The lattice parameter c of TiTaW2 (P2/m) was to be brought to 5.35 Å, within 0.01 Å, by choice of the share of W replaced by Bi. The runs used PET-OMat-S in UPET. No runs were possible between or beyond the listed settings, which were 0, 6.25, 12.5 and 25 %.

At 25 %, the first run gave 5.56 Å. With the first run already at the end of the available settings and its result too high, only one side was left to search. The run at 12.5 % followed and gave 5.40 Å.

From the last two runs, a linear estimate pointed to about 8.6 %. At 6.25 %, the nearest setting available, the result was 5.37 Å. A linear estimate from the last two runs put the target at about 2.1 %. The run was made at 0 %, the nearest available, and gave 5.35 Å. The value lay within the tolerance, which ended the search.